Using PBEsol calculations in Quantum ESPRESSO 7.5, one crystal at a time, we look among 9 films that contain tellurium for a maximum atomic spin moment of 3.59 μB, within 0.05 μB. Earlier calculations give the density of states near the Fermi level of each candidate, as listed in the table below.

```
candidate        crystal structure                     film  DOS within 0.2 eV of the Fermi level (states/eV per atom)
MnTe2(001)                    Pa-3                   12.6 Å                                                       0.88
Mn4P3Te(100)                     –  10 Å, Te at the surface                                                       0.74
Cr2SbTe(11-20)               P-6m2                    8.0 Å                                                       0.56
Cr3Te2Se(11-20)              P-6m2                    5.7 Å                                                       0.41
CrFeTe2(11-20)               P-3m1                    6.0 Å                                                       0.94
Mn3P2Te(100)                     –   8 Å, Te at the surface                                                       0.73
MnCdTe2(11-20)               P-3m1                    6.2 Å                                                       0.41
Fe2TeSe(100)                  Pmmn                    5.8 Å                                                       1.04
MnNiTe2(10-10)               P-3m1                    3.5 Å                                                       0.70
```

Earlier results for films that contain tellurium show that density of states near the Fermi level and maximum atomic spin moment mostly move in opposite directions, so that a higher density of states near the Fermi level tends to go with a smaller value of maximum atomic spin moment. We use this to guide the choice among the candidates.

First we calculate MnTe2(001) and obtain a maximum atomic spin moment of 3.17 μB. We are below the target and therefore move to a lower density of states near the Fermi level. For Mn4P3Te(100), at 0.74 states/eV per atom, we find 2.56 μB. Contrary to our rule of thumb, Mn4P3Te(100) takes us further from the target. Clearly the density of states near the Fermi level does not decide everything, and the search goes on. We are below the target and therefore move to a lower density of states near the Fermi level. For Cr3Te2Se(11-20), at 0.41 states/eV per atom, we find 3.61 μB. This is the crystal we were looking for, and it took three runs to find it.